Question for this entry: at which pressure does the linear thermal expansion coefficient at 300 K of TiSi2 (Fddd) come to 6.75 ×10⁻⁶/K (within 0.10 ×10⁻⁶/K)? I answer it with PBEsol runs in VASP. For this, I am restricted to runs at 0, 4, 8 and 12 GPa.

The first run, at 0 GPa, gives 8.89 ×10⁻⁶/K.
My starting point was already at the end of the range, and the result there was too high. That leaves only one direction to go, so the next run was 8 GPa, which gave 7.05 ×10⁻⁶/K.
Closer, but not there yet. Going further in the same direction, 12 GPa gives 6.40 ×10⁻⁶/K.
The search ends here. 6.75 ×10⁻⁶/K lies between what 8 GPa and 12 GPa give, and there is nothing available between them. Both results are outside tolerance. Closest: 8 GPa, 7.05 ×10⁻⁶/K. Linear estimate for the target: about 9.8 GPa.

Here are all the runs described above, in the order I made them.

| pressure (GPa) | linear thermal expansion at 300 K (×10⁻⁶/K) |
|---|---|
| 0 | 8.89 |
| 8 | 7.05 |
| 12 | 6.40 |